Task: find the biaxial strain in the (001) plane at which FePt (P4/mmm) has a density of 14.82 g/cm³ (tolerance 0.01 g/cm³). Method: optB88-vdW, in SIESTA. Given: calculations can be carried out at -0.8, 0, +0.8 and +1.6 % and at no intermediate or further setting.

First run, at 0 %: 14.92 g/cm³.

Result so far: too high. Known relation: stretching a crystal usually lowers its density. Next setting accordingly: +0.8 %. Value: 14.82 g/cm³. That meets the target of 14.82 g/cm³ within the tolerance, so no further run is needed.